**W3MoTe8 (P-6m2): solving for the strain along [11-20] under uniaxial stress at a wanted minimum direct gap**

For W3MoTe8 (P-6m2), I searched for the strain along [11-20] under uniaxial stress that gives a minimum direct gap of 0.841 eV within 0.008 eV, using PBEsol in GPAW 26.7.0. Before these calculations, all crystal structures were relaxed with rev-vdW-DF2. Only -2.4, -1.2, 0, +1.2 and +2.4 % can be run, and nothing in between.

The initial calculation at 0 % gives 0.877 eV. The value is above target. To find the direction, a second run at −1.2 % gives 0.917 eV. The last two runs, joined by a straight line, reach the target at roughly +1.1 %. At +1.2 %, the nearest possible setting, the result is 0.839 eV. That is close enough to 0.841 eV to be within the tolerance, so no further runs are needed.